This study searches for the biaxial strain in the (100) plane that brings the mean nearest-neighbour distance of Sr2PtTeO6 (I4/m) to 2.1791 Å, to within 0.0010 Å, using SevenNet-l3i5 calculations in SevenNet. Runs can be performed at -1.5, -0.75, 0, +0.75 and +1.5 %, and at no settings in between.

The search begins at 0 %, with a result of 2.1827 Å. At this point the result is too high. It is known that stretching a crystal usually moves its atoms apart. This points the search toward -1.5 %, where the value is 2.1704 Å. From the last two runs, a linear estimate puts the target at about -0.44 %. The closest setting available is -0.75 %, and there the result is 2.1768 Å. Both neighbouring settings, -0.75 % and 0 %, miss the tolerance, although the target of 2.1791 Å lies between their results. The search therefore reports -0.75 % as the closest, with 2.1768 Å. Interpolating linearly between the two results gives an estimate of about -0.46 %.